## A screen of crystals of four elements for a chosen formation energy

Using r2SCAN in GPAW 26.7.0, the formation energy was computed candidate by candidate to find, among 11 crystals of four elements, one at -0.614 eV/atom within 0.090 eV/atom.

The previously known mean atomic mass of the candidates is tabulated below.

```
candidate           mean atomic mass (u)
HfSi2SnO8 (P2)                     40.11
TaPtIrW (Pmm2)                    188.02
Al12Sb2AsP9 (Cm)                   38.37
ZrPbPI (R3m)                      114.07
HfTi3Si4Ge4 (C2)                   60.41
RbKNiF6 (F-43m)                    33.03
TaMo2Si5Ge (Cm)                    65.10
Rb2Pt3Se2S2 (Fmm2)                108.69
Li2ScAsS4 (C2/m)                   32.75
Sr2HfSnO6 (P4/mbm)                 56.84
LaYRh2As2 (Imm2)                   97.25
```

For crystals of four elements, earlier results indicated that the formation energy was mostly higher when the mean atomic mass was higher. The choice of candidates followed this trend.

First, -1.248 eV/atom was obtained for LaYRh2As2.

Since the value fell short of the target, the next candidate was chosen with a higher mean atomic mass. The calculation for ZrPbPI (114.07 u) yielded -0.656 eV/atom.

This value fell within the tolerance, so the crystal was accepted and the search was concluded.